Which pressure gives TaB2 (P6/mmm) the volume per atom we want

Goal: find the pressure at which the volume per atom of TaB2 (P6/mmm) is 9.14 Å³, give or take 0.01 Å³. The calculations are done with MACE-MPA-0 in MACE 0.3.16. The available settings are 0, 2, 4 and 6 GPa, and no others can be run.

At 6 GPa, the first calculation gives 9.00 Å³. So far the result is too low. The physics helps here: pressure lowers the volume per atom. Following that, we go to 4 GPa, which gives 9.07 Å³. A linear estimate from the last two runs gives about 2.0 GPa. The nearest setting we can use is 2 GPa, and it gives 9.14 Å³. That lands within the tolerance, so we are done after three runs.

For reference, this is the full list of runs, oldest first:

```json
[
  {"pressure (GPa)": 6, "volume per atom (Å³)": 9.00},
  {"pressure (GPa)": 4, "volume per atom (Å³)": 9.07},
  {"pressure (GPa)": 2, "volume per atom (Å³)": 9.14}
]
```